Target: a minimum optical phonon frequency of 97.95 cm⁻¹ for TiNbGa2 (Pmmm), within 1.00 cm⁻¹. Variable: biaxial strain in the (001) plane. Method: LDA in VASP. The settings at which a run can be performed are -2.25, -1.5, -0.75 and 0 %, and no intermediate values are available.

Starting point: 0 %, with a result of 90.24 cm⁻¹. The first run used the outermost setting and gave a value that is too low. Only settings on one side remain, so the next run uses -0.75 %. It gives 97.82 cm⁻¹. This meets the target of 97.95 cm⁻¹ within the tolerance, and the search is complete after two runs.